**Search among crystals of space group Fmm2 for a given minimum optical phonon frequency**

Search among 10 crystals of space group Fmm2 for a minimum optical phonon frequency of 96.76 cm⁻¹, within 4.00 cm⁻¹. Each candidate is calculated separately with PET-MAD-S 1.6, using UPET. Earlier calculations give the bulk modulus for each candidate, as listed below.

```
candidate	bulk modulus (GPa)
TaNb7N8	263.93
NbWMoSi6	180.46
PtRu7	268.12
ZrTa2NbSi2	160.15
Cu12Sn3Sb	108.02
ZnCu2PbSe2S2	62.77
W10Si5Ge	249.92
Na2HgSnTe2S2	27.95
ZnRh2Ge3	133.15
InRh2Ge3	126.58
```

For crystals of space group Fmm2, earlier results indicate that the minimum optical phonon frequency is mostly higher where the bulk modulus is higher. The choice of candidates follows this trend. First candidate: ZnCu2PbSe2S2, with 62.55 cm⁻¹. The value is below the target. The next candidate, InRh2Ge3, has a higher bulk modulus of 126.58 GPa and yields 76.31 cm⁻¹. From the last two results, a straight line places the target near a bulk modulus of 221.41 GPa. Nearest among those left: W10Si5Ge (249.92 GPa). Result: 96.50 cm⁻¹. This is the crystal that was looked for. The search took three runs.